Among 15 crystals that contain nitrogen I want to find one with a minimum direct gap of 1.310 eV, within 0.100 eV. The minimum direct gap is computed with LDA in SIESTA for one candidate after another. I should add that the structures themselves were relaxed earlier with r2SCAN, not with the method used for these values.

I already know the mean atomic mass of all candidates. Here it is:

| candidate | structure | mean atomic mass (u) |
|---|---|---|
| Ca3BBr3N2 | R32 | 44.3 |
| Al3In2BN6 | Cm | 33.8 |
| Al2Ga3N5 | R3m | 33.3 |
| Zr3N4 | I-43d | 47.1 |
| MgGe2SnN4 | Cm | 43.0 |
| Y6ScInN8 | P2/m | 50.3 |
| YAlInN3 | Imm2 | 45.5 |
| B6P5N | Cm | 19.5 |
| YSc3In4N8 | P3m1 | 49.7 |
| ScAlN2 | Pna2_1 | 25.0 |
| YGa2N3 | C2/c | 45.1 |
| Sc3Si2N3O4 | I-4m2 | 24.8 |
| Mg2PN3 | Cmc2_1 | 20.3 |
| Zr3Si3N8 | R3 | 33.6 |
| Ba2NF | P-3m1 | 76.9 |

Among crystals that contain nitrogen, a higher mean atomic mass has mostly gone with a smaller minimum direct gap in earlier results, so I let that steer the search.

1. Starting with YGa2N3, I get 1.635 eV.
2. Too high, then. I move to YSc3In4N8, whose mean atomic mass is higher at 49.7 u, and get 1.129 eV.
3. From a linear estimate based on the last two results, the target should lie near a mean atomic mass of 48.1 u. The closest remaining candidate is Zr3N4 (47.1 u). It gives 0.559 eV.
4. With Zr3N4 the value went the wrong way, contrary to the rule of thumb. Clearly the mean atomic mass does not decide everything, and the search continues. Since the value lies below the target, I choose a crystal with a lower mean atomic mass. This is YAlInN3 (45.5 u), which gives 1.292 eV.

This is near enough to 1.310 eV, and I take this crystal as the one sought.